Our goal is to find, among 11 crystals that contain scandium, a crystal with a band gap of 2.6 eV, to within 0.1 eV. The band gap is calculated with r2SCAN in GPAW 26.7.0, one candidate at a time. These calculations use structures that were relaxed with a different method, PBE. For every candidate we already know the mean atomic mass, listed below.

```json
[
  {"candidate": "ScSb", "structure": "P6_3/mmc", "mean atomic mass (u)": 83},
  {"candidate": "MgSc2SiO6", "structure": "P-6m2", "mean atomic mass (u)": 24},
  {"candidate": "Sc2AlGaN4", "structure": "Cm", "mean atomic mass (u)": 30},
  {"candidate": "YScBN3", "structure": "P3m1", "mean atomic mass (u)": 31},
  {"candidate": "Sc2AlGaIn2N6", "structure": "Cm", "mean atomic mass (u)": 42},
  {"candidate": "YScGa4N6", "structure": "Cm", "mean atomic mass (u)": 41},
  {"candidate": "ScMn6Ge6", "structure": "P6/mmm", "mean atomic mass (u)": 62},
  {"candidate": "ScP", "structure": "rock salt", "mean atomic mass (u)": 38},
  {"candidate": "LaScO3", "structure": "P3m1", "mean atomic mass (u)": 46},
  {"candidate": "Sc2AgSn", "structure": "F-43m", "mean atomic mass (u)": 79},
  {"candidate": "ScAu2", "structure": "I4/mmm", "mean atomic mass (u)": 146}
]
```

For crystals that contain scandium, earlier results suggest that a higher mean atomic mass mostly goes with a smaller band gap. That tells us which candidate to try.

We begin with Sc2AlGaN4. The calculation gives 1.4 eV. This is below the target. The next crystal is MgSc2SiO6, whose mean atomic mass of 24 u is lower. It gives 2.6 eV. That settles it: this is the crystal we were looking for, found after two runs.